This section looks for a band gap of 0.66 eV, within 0.10 eV, among 9 crystals of space group C2/m. We compute the band gap of each candidate separately, with LAK in VASP. The crystal structures had been relaxed with PBE before these calculations.

The table below gives the known mean atomic mass of each candidate.

| candidate | mean atomic mass (u) |
|---|---|
| Fe2PbAs2H2O10 | 37.1 |
| TiC3O8 | 17.7 |
| TiGe3O8 | 32.8 |
| MgAg2 | 80.0 |
| TiSi3O8 | 21.7 |
| LiNbO3 | 29.6 |
| ScTi4TaGa8 | 69.7 |
| YScN2 | 40.5 |
| Sr2LaTaN4 | 68.9 |

Earlier work on crystals of space group C2/m shows a trend. A higher mean atomic mass mostly comes with a smaller band gap. The next candidate is chosen with this in mind.

First comes LiNbO3. Its result is 4.14 eV.

Since the result is too high, MgAg2 comes next. Its mean atomic mass of 80.0 u is higher. The calculation gives 0.00 eV.

A linear estimate from the last two results points to a mean atomic mass near 72.0 u. The closest remaining candidate is ScTi4TaGa8 (69.7 u). Its result is 0.00 eV.

The result is too low. We turn to a lower mean atomic mass and choose Sr2LaTaN4 (68.9 u). It yields 0.67 eV.

This crystal meets the target of 0.66 eV. No more candidates need testing.